We look for the pressure that brings the lattice parameter c of H3C3S (P2_1/c) to 12.702 Å (tolerance 0.020 Å), calculating with rVV10 in VASP 6.6.1. Runs are restricted to 0, 2, 4 and 6 GPa, and no other settings can be requested.

Starting at 6 GPa, the result is 12.532 Å. The value so far is too low. Since pressure usually shortens the lattice parameters, the next setting is 4 GPa, which gives 12.607 Å. From a linear estimate the target lies at about 1.5 GPa. Running at the nearest setting, 2 GPa, yields 12.705 Å. This is within the tolerance, so the search ends.